Finding the biaxial strain in the (001) plane that gives KLaRu2O6 (P4/mmm) a target mean nearest-neighbour distance

We search for the biaxial strain in the (001) plane at which the mean nearest-neighbour distance of KLaRu2O6 (P4/mmm) reaches 2.1375 Å within 0.0020 Å, computing each run with PET-OMat-S in UPET. Runs are possible only at -3, -1.5, 0, +1.5 and +3 %, and the search therefore stays within this set.

We begin with a run at -1.5 %. It gives 2.1125 Å. So far the value is too low. We know that stretching a crystal usually moves its atoms apart. The next run therefore uses 0 % and returns 2.1197 Å. The last two runs define a line that meets the target at roughly +3.7 %. We take the nearest setting, +3 %, and get 2.1370 Å. This is close enough to the target of 2.1375 Å, and the protocol ends after three runs.